At which share of O replaced by S does the Poisson's ratio of CdO (rock salt) come to 0.3413, within 0.0020? Calculations with r2SCAN in the unnamed code are used to answer this. Only the following settings can be computed: 0, 25, 50, 75 and 100 %.

At 50 %, the first calculation gives 0.3140.

The value is too low. A single run gives no direction, so a second run follows at 75 %, giving 0.3045.

Since the last step moved the value away from the target, the next setting is 25 %, on the opposite side. The result is 0.3240.

Since the last step fell short of the target, the next setting is 0 %. The result is 0.3405.

With this result the target of 0.3413 is met within the tolerance, after four runs in total.

The table lists the runs above in the sequence in which they were made.

```
share replaced (%)  Poisson's ratio
50                           0.3140
75                           0.3045
25                           0.3240
0                            0.3405
```